The question is which of 8 crystals that contain boron has a minimum direct gap of 3.7 eV, within 0.1 eV. The minimum direct gap is calculated with rSCAN in VASP, one candidate at a time. Before these calculations, the structures had been relaxed with a different method, r2SCAN+rVV10. For each candidate the mean atomic mass is already available:

```
candidate  structure  mean atomic mass (u)
AlBN2           Aem2                 16.45
BN             P-6m2                 12.41
AlBN2          P-3m1                 16.45
GaBP2          P-6m2                 35.62
AlBN2          P-6m2                 16.45
GaBAs2         P-6m2                 57.59
GaBN2           Aem2                 27.14
GaBN2          P-6m2                 27.14
```

Looking at earlier results for crystals that contain boron, the ones with a higher mean atomic mass mostly show a smaller minimum direct gap, so the mean atomic mass serves as a guide in the choice.

The calculation for GaBAs2, the first candidate, gives 0.8 eV. The result is below the target, so I moved to a crystal with a lower mean atomic mass, namely GaBN2 (Aem2) (27.14 u). That gives 3.7 eV. So this crystal is the one, found after two runs.